The pressure at which the Fermi velocity of Na3In (I4/mmm) attains 6.069 ×10⁵ m/s, within 0.030 ×10⁵ m/s, was located by means of PBEsol calculations in GPAW 26.7.0. Runs are available at 0, 2, 4 and 6 GPa and at no other settings.

An initial calculation at 0 GPa returned 5.788 ×10⁵ m/s.
An extreme setting was used for the first run, and its value fell short of the target. The remaining candidates therefore all lay to one side of it. Moving to 4 GPa gave 6.239 ×10⁵ m/s.
From a linear estimate through the last two runs, the target should be reached at roughly 2.5 GPa. At 2 GPa, the closest accessible setting, the value was 6.062 ×10⁵ m/s.
The result is within the tolerance, and no further runs were needed. In total the search took three runs.